You want to know which of 9 crystals of space group Imm2 that contain phosphorus comes to a maximum zone-centre phonon frequency without LO shift of 402.68 cm⁻¹, give or take 2.00 cm⁻¹. I work through them one at a time with GFN1-xTB in tblite.

Earlier calculations give the bulk modulus for each candidate, listed below.

```
candidate	bulk modulus (GPa)
Al3Ga2As4P	64.0
Al2GaAsP2	67.3
GaIn4AsP4	66.7
Al5SbP4	71.2
Al5AsP4	69.3
In5As3P2	58.4
Ga3In2AsP4	70.1
Al2GaP3	66.2
Al3AsP2	69.4
```

The choice follows a trend from earlier results for crystals of space group Imm2 that contain phosphorus: a higher bulk modulus mostly comes with a higher maximum zone-centre phonon frequency without LO shift.

1. My first calculation is for Al3Ga2As4P and gives 383.53 cm⁻¹.
2. Too low, so I move to a higher bulk modulus. GaIn4AsP4 has 66.7 GPa and comes out at 356.42 cm⁻¹.
3. GaIn4AsP4 goes the wrong way, contrary to the rule of thumb. The bulk modulus alone does not decide the result. Since the result lies below the target, I pick Al5SbP4, whose bulk modulus is higher at 71.2 GPa. It gives 431.04 cm⁻¹.
4. A straight line through the last two results puts the target at a bulk modulus of about 69.5 GPa. Of the crystals left, Al3AsP2 comes nearest (69.4 GPa), and it gives 401.92 cm⁻¹.

It falls within the tolerance, so this crystal is the one, found after four runs.